The search covers 8 films that contain tellurium and looks for an ionisation energy of 5.50 eV within 0.02 eV. Each candidate is calculated in turn with PBEsol+D3 in SIESTA.

Earlier calculations give the band gap of each candidate:

| candidate | crystal structure | film | band gap (eV) |
|---|---|---|---|
| Zn3Te2Se(11-20) | P3m1 | 8.5 Å | 1.9 |
| HgTe(10-10) | wurtzite | 8.0 Å | 1.1 |
| Zn2TeSe(10-10) | – | 7 Å, Se at the surface | 2.1 |
| ZnTe(10-10) | – | 7 Å, Te at the surface | 1.9 |
| ZnHg2Te3(010) | Imm2 | 13.8 Å | 0.9 |
| HgCdTe2(100) | Pmn2_1 | 4.6 Å | 2.3 |
| CdTe(11-20) | wurtzite | 4.6 Å | 2.6 |
| Hg5TeSe4(100) | I-4m2 | 8.8 Å | 0.8 |

The choice is guided by earlier results for films that contain tellurium: a larger band gap there mostly comes with a higher ionisation energy.

Run 1: Hg5TeSe4(100), giving 5.33 eV. Since the value is too low, the next candidate is HgTe(10-10), whose band gap is larger (1.1 eV). Result: 5.02 eV. The result for HgTe(10-10) moved away from the target, against the rule of thumb, so band gap is not all that counts. The search continues. To raise the result, HgCdTe2(100) is tried, with a larger band gap of 2.3 eV. It gives 5.40 eV. Linear estimate: band gap of about 2.6 eV. Nearest remaining candidate: CdTe(11-20) (2.6 eV), giving 5.50 eV. This is the crystal being looked for. The search ends after four runs.